At which share of Se replaced by Te does the lattice parameter c of In2SeS (R3m) come to 8.79 Å, within 0.01 Å? Runs with PET-MAD-S 1.6+D3(BJ) in UPET were made to find out. No runs were possible between or beyond the listed settings, which were 0, 33.3, 66.7 and 100 %.

At 33.3 %, the first run gave 8.69 Å.

Too low so far. One run alone could not show the direction, and a second was made at 100 %, with 8.79 Å.

This was within the tolerance, and the search ended after two runs.